# Searching crystals that contain gallium for a given maximum zone-centre phonon frequency without LO shift

Here the task is to find, among 9 crystals that contain gallium, a crystal whose maximum zone-centre phonon frequency without LO shift is 337.42 cm⁻¹, with a tolerance of 10.00 cm⁻¹. Each candidate is calculated separately with optB88-vdW, running CP2K 2026.2.

I start from the mean nearest-neighbour distance of the candidates, which is known from earlier calculations:

| candidate | structure | mean nearest-neighbour distance (Å) |
|---|---|---|
| GaBAs2 | P-4m2 | 2.248 |
| YGaN2 | P-4m2 | 2.097 |
| GaInSe2 | P6_3mc | 2.608 |
| GaSe | C2/m | 2.512 |
| GaN | rock salt | 2.147 |
| GaAuS2 | I-42d | 2.383 |
| AlGaSbAs | Pmm2 | 2.566 |
| Ga2CdS4 | spinel | 2.506 |
| GaBN2 | P3m1 | 1.664 |

Earlier results for crystals that contain gallium show that those with a larger mean nearest-neighbour distance mostly have a lower maximum zone-centre phonon frequency without LO shift. I use this to guide my choice.

1. For Ga2CdS4, the first candidate, I find 380.15 cm⁻¹.
2. That is too high, so I turn to a crystal with a larger mean nearest-neighbour distance: AlGaSbAs, at 2.566 Å. It gives 333.22 cm⁻¹.

That meets the target 337.42 cm⁻¹ within the tolerance, so the search ends with this crystal.